### Tuning the band gap of WMoSeS3 (P3m1) by biaxial strain in the (0001) plane

The question is at which biaxial strain in the (0001) plane the band gap of WMoSeS3 (P3m1) reaches 0.75 eV, to within 0.03 eV. We answer it by calculation with GLLB-SC in GPAW. Before these calculations, the structures had been relaxed with a different method, PBE+D3(BJ). The calculations are limited to a fixed set of settings, namely -3, -1.5, 0, +1.5 and +3 %, and no values in between are available.

The first run, at +1.5 %, gives 1.11 eV.

The value is above the target. With a single point the direction is not yet known, so a second run follows at +3 %. It gives 0.75 eV.

That meets the tolerance, and we can stop after two runs.